This search addresses the biaxial strain in the (001) plane at which SiGe5N8 (Pm) attains a volume per atom of 11.910 Å³ (tolerance 0.020 Å³), using VASP 6.6.1 at the r2SCAN level. The search was confined to the discrete settings -0.8, 0, +0.8 and +1.6 %.

At +1.6 %, a value of 12.249 Å³ is obtained.

+0.8 % was tried next, because the value so far was too high and stretching a crystal usually gives it more volume. It gave 12.133 Å³.

Linear estimation based on the last two runs gives a setting of about -0.74 %. The run at -0.8 %, the closest available, results in 11.901 Å³.

This result is within the tolerance, so the search was concluded.